Sought is the crystal among 14 crystals of space group C2/m with a minimum direct gap of 1.4 eV, within 0.1 eV. The minimum direct gap is calculated one candidate at a time with PBE in FLEUR. Structures relaxed beforehand with PBEsol were used. For each candidate, the known mean atomic mass is given in the following table.

| candidate | mean atomic mass (u) |
|---|---|
| LiAu7O4 | 121 |
| Mg2ZnCdSe4 | 68 |
| Mg2ZnO3 | 27 |
| Mg2ZnCdO4 | 36 |
| Sc3Al2InN6 | 32 |
| Sc5GaN6 | 32 |
| Ga2O3 | 37 |
| Pb5TeSe4 | 148 |
| Pb2OF5 | 66 |
| YIn3N4 | 61 |
| K2BaSnO4 | 50 |
| Mg3CdF8 | 28 |
| Sr2ZrHfN4 | 63 |
| Mg5ZnO6 | 24 |

Earlier results for crystals of space group C2/m show that those with a higher mean atomic mass mostly have a smaller minimum direct gap. This is used to guide the choice of candidates. Mg3CdF8 is calculated first, giving 5.4 eV. This is too high, so a crystal with a higher mean atomic mass is taken next: LiAu7O4, with 121 u. It gives 0.5 eV. Too low. A lower mean atomic mass is chosen next, that of Mg2ZnCdSe4 (68 u), which yields 0.5 eV. This is too low, so a crystal with a lower mean atomic mass is taken next: K2BaSnO4, with 50 u. It gives 1.9 eV. The linear estimate based on the last two results is a mean atomic mass of 56 u. YIn3N4, with 61 u, is the closest candidate left, and 0.6 eV is obtained. No crystal meeting the target of 1.4 eV was found. The results and the search rule place the required mean atomic mass in the interval from 50 u to 61 u, and this interval is not reached by any candidate not yet computed. The result closest to it was that of K2BaSnO4, with 1.9 eV.